Which of 8 elemental crystals has a shear modulus of 548 GPa, within 2 GPa? Calculations in GPAW with LDA answer this, one candidate after another.

The following table lists the volume per atom of the candidates. Each value is taken from earlier calculations.

| candidate | structure | volume per atom (Å³) |
|---|---|---|
| Al | P6_3/mmc | 15.9 |
| C | diamond | 5.5 |
| Cu | fcc | 11.0 |
| Pb | fcc | 28.8 |
| Sc | fcc | 22.3 |
| Tl | bcc | 27.0 |
| Li | fcc | 19.1 |
| V | bcc | 12.6 |

For elemental crystals, earlier results link volume per atom and shear modulus. When the volume per atom is larger, the shear modulus is mostly lower. This guides the search.

Sc is the first candidate. It gives a shear modulus of 27 GPa.

The result is too low. The search moves to a smaller volume per atom. The next candidate is Cu, at 11.0 Å³. It yields 63 GPa.

The value lies below the target. So the next candidate should have a smaller volume per atom. We take C, whose volume per atom is 5.5 Å³. The result is 547 GPa.

The result lies within the tolerance. So this is the crystal sought.